**Screening maximum zone-centre phonon frequencies without LO shift of crystals that contain selenium**

Which of 9 crystals that contain selenium has a maximum zone-centre phonon frequency without LO shift of 253.8 cm⁻¹, within 4.0 cm⁻¹? Candidates are calculated one at a time with r2SCAN+rVV10 in VASP. For guidance, the table gives the known mean atomic mass of every candidate.

```
candidate  structure  mean atomic mass (u)
GaInTeSe       P-3m1                    98
ScInTeSe2        R3m                    89
MoSeS          P-6m2                    69
HfSeS           C2/m                    97
ScBiTeSe2        R3m                   108
InSe            C2/m                    97
PtSnSe2S2       P2/m                    89
Pb2Bi2Se5      P-3m1                   136
ZrHf2Se6       P-31m                   102
```

Guiding the choice: in earlier results for crystals that contain selenium, those with a higher mean atomic mass mostly had a lower maximum zone-centre phonon frequency without LO shift.

The search starts with MoSeS, whose maximum zone-centre phonon frequency without LO shift comes out at 459.5 cm⁻¹. With the value too high, ZrHf2Se6 comes next for its higher mean atomic mass of 102 u, and it gives 233.7 cm⁻¹. The linear estimate from the last two results is a mean atomic mass of about 99 u. Of the crystals left, GaInTeSe, at 98 u, is nearest, and it gives 257.5 cm⁻¹. Close enough to 253.8 cm⁻¹. This crystal is the one, found after three runs.